Which of 13 crystals of space group C2 that contain oxygen has a longitudinal speed of sound of 4.337 km/s, within a tolerance of 0.200 km/s? To answer this, the longitudinal speed of sound of individual candidates is calculated in turn with rigid-ion Morse in LAMMPS.

The volume per atom of each candidate is known from earlier calculations and is listed in the following table.

| candidate | volume per atom (Å³) |
|---|---|
| SiSn3O8 | 12.4 |
| SnSiO4 | 19.9 |
| ZrTiGe4O12 | 13.5 |
| TiGe4SnO12 | 13.3 |
| Si3GeO8 | 14.5 |
| Mg3ZnSi4O12 | 11.1 |
| Mg3ZnGe4O12 | 11.4 |
| MgZn3Ge4O12 | 12.9 |
| ZrSi2GeO8 | 16.1 |
| Si6GeSnO16 | 14.8 |
| MgZn3Si4O12 | 11.1 |
| Zr6SiGeO16 | 11.2 |
| Si2SnO6 | 14.8 |

The choice of candidates draws on earlier results for crystals of space group C2 that contain oxygen, which indicate that a larger volume per atom mostly goes together with a lower longitudinal speed of sound.

The search begins with Mg3ZnSi4O12, for which the calculation gives 7.226 km/s.

To lower the result, a candidate with a larger volume per atom is selected, namely Si6GeSnO16 (14.8 Å³). It yields 3.893 km/s.

Drawing a straight line through the two most recent results, the target corresponds to a volume per atom of roughly 14.3 Å³. Among the candidates left, Si3GeO8, with 14.5 Å³, lies closest, and its calculation gives 4.349 km/s.

The deviation from the target lies within the tolerance. This crystal is accordingly the one sought, found after three runs.